The question is which pressure brings the mean nearest-neighbour distance of BaLa2TiO6 (R32) to 2.083 Å, within 0.002 Å. Calculations with PET-MAD-S 1.6+D3(BJ) in UPET answer it. The set of possible settings is limited to 0, 2, 4 and 8 GPa.

At 0 GPa, the first result is 2.100 Å. So far the result is too high. Since pressure usually brings the atoms closer together, the next setting is 4 GPa. It gave 2.089 Å. Fitting a straight line to the last two points puts the target at about 6.2 GPa. The run at 8 GPa, the nearest option, gives 2.079 Å. Settings 4 GPa and 8 GPa are neighbours. Their results enclose 2.083 Å. Neither is within the tolerance. The nearest result belongs to 8 GPa: 2.079 Å. A linear estimate gives about 6.4 GPa.